The question here is which biaxial strain in the (0001) plane gives MoP (NiAs type) an in-plane stress of 5.814 GPa, to within 0.500 GPa. Calculations with PET-OMat-S, run in UPET, are used to answer it. We can perform runs at -2, -1, +1 and +2 %, but at no other settings.

A first calculation at +1 % returns 2.386 GPa. The value so far is too low. Since more stretching needs more tensile stress, the next run moves to +2 %, which gives 5.496 GPa. That is within the tolerance, and no further run is needed.